We look for the biaxial strain in the (0001) plane that brings the mean nearest-neighbour distance of MoSnS4 (P-6m2) to 2.491 Å, within 0.002 Å, using LDA calculations in GPAW. Runs are possible only at the following settings: -2, -1, 0, +1 and +2 %.

Starting at 0 %, the result is 2.477 Å. The result so far is too low. As stretching a crystal usually moves its atoms apart, the search moves to +2 %, which yields 2.497 Å.

A linear estimate from the last two runs gives about +1.4 %. The next run uses the nearest setting, +1 %, and gives 2.487 Å. No setting meets the target. +1 % and +2 % are neighbours whose results bracket 2.491 Å, but neither lies within the tolerance. The closer is +1 %, with 2.487 Å. A straight line between the two reaches 2.491 Å at about +1.4 %.